# ZrTaGe2 (Pmm2): solving for the pressure at a wanted Fermi velocity

Calculations with LDA in Elk were used to find the pressure at which the Fermi velocity of ZrTaGe2 (Pmm2) is 5.484 ×10⁵ m/s, within 0.010 ×10⁵ m/s. Before these calculations, all crystal structures were relaxed with PBEsol. Only 0, 2.5, 5 and 10 GPa can be run, and nothing in between.

At 2.5 GPa the result is 5.416 ×10⁵ m/s.

Below the target, and one run cannot tell which way to move. At 5 GPa: 5.484 ×10⁵ m/s.

That is close enough to 5.484 ×10⁵ m/s to be within the tolerance, so no further runs are needed.